In this exercise, the pressure is varied until the density of CoRuSi2 (P4/mmm) equals 8.028 g/cm³ within 0.020 g/cm³. The values are calculated with MACE-MPA-0 using MACE. The search is restricted to the settings at which runs can be performed, namely 0, 3, 6, 9 and 12 GPa.

At 0 GPa, the initial run gives 7.722 g/cm³. As the value found so far is too low and pressure raises the density, the search continues with 6 GPa. The result at this setting is 7.887 g/cm³. Drawing a straight line through the two most recent points, we expect the target at roughly 11.1 GPa. The closest setting we can use is 12 GPa. It gives 8.032 g/cm³. This value is close enough to 8.028 g/cm³, and the search is complete after three runs.